At which pressure does the lattice parameter b of CaZn2SbN (Pmmm) come to 4.8892 Å? We accept results within 0.0040 Å. The calculations use PBEsol in VASP. The runs are limited to 0, 1.5, 3 and 4.5 GPa.

We begin with a run at 1.5 GPa. It gives 4.9140 Å.
The value so far is too high. We know that pressure usually shortens the lattice parameters. So the next run used 3 GPa. It gave 4.8898 Å.
So the target of 4.8892 Å is met within the tolerance. It took two runs.